# Screening crystals that contain gallium for a target band gap

Which of these 15 crystals that contain gallium has a band gap of 1.4 eV, within 0.1 eV? We calculate the band gap one candidate at a time, using r2SCAN in the unnamed code.

The candidates and their mean nearest-neighbour distance, as found in earlier calculations, are as follows.

| candidate | structure | mean nearest-neighbour distance (Å) |
|---|---|---|
| ScGaAs2 | P3m1 | 2.5081 |
| ScGa5N6 | R3 | 1.9571 |
| Al2Ga4P3N3 | C222 | 2.0514 |
| Ga3As2P | Imm2 | 2.3932 |
| AlGa2P3 | Imm2 | 2.3630 |
| Ga6Sb3As2P | P31m | 2.4727 |
| Al3Ga2BN6 | P3m1 | 1.8184 |
| Sc3Ga4InO12 | C2/m | 1.9686 |
| AlGaAsP3 | P3m1 | 2.3532 |
| YSc8Ga2BiN12 | C2/m | 2.2157 |
| Sc3AlGaN5 | Cmcm | 2.1194 |
| AlGaIn2O6 | Pm | 1.9499 |
| Sc3GaN4 | P-43m | 2.0372 |
| CaGa | Cmcm | 2.8900 |
| GaIn3As2P2 | Amm2 | 2.5041 |

In earlier results for crystals that contain gallium, mean nearest-neighbour distance and band gap mostly move in opposite directions. A larger mean nearest-neighbour distance points to a smaller band gap. The next candidate is picked on that basis. Run 1 is YSc8Ga2BiN12. The band gap comes out at 0.0 eV. Below target. Next candidate: Al3Ga2BN6, whose mean nearest-neighbour distance is smaller at 1.8184 Å. Result: 3.5 eV. A straight line through the last two results puts the target at a mean nearest-neighbour distance of about 2.0568 Å. Of those left, Al2Ga4P3N3 comes nearest (2.0514 Å). It gives 1.4 eV. This is the crystal in question, and the search is done.